Sought is the biaxial strain in the (0001) plane at which RuBiO3 (R3c) has a density of 9.558 g/cm³, within 0.005 g/cm³. Calculations with PBE in VASP 6.6.1 are used. The settings available for runs are limited to 0, +0.5, +1 and +1.5 %.

A first run is made at 0 %, giving 9.628 g/cm³. It is known that stretching a crystal usually lowers its density. With the current value too high, +0.5 % was therefore chosen next, and 9.596 g/cm³ was obtained. A linear estimate from the last two runs puts the target near +1.09 %. At +1 %, the closest setting available, 9.561 g/cm³ is obtained. Since the target is reached within the tolerance, the search is complete.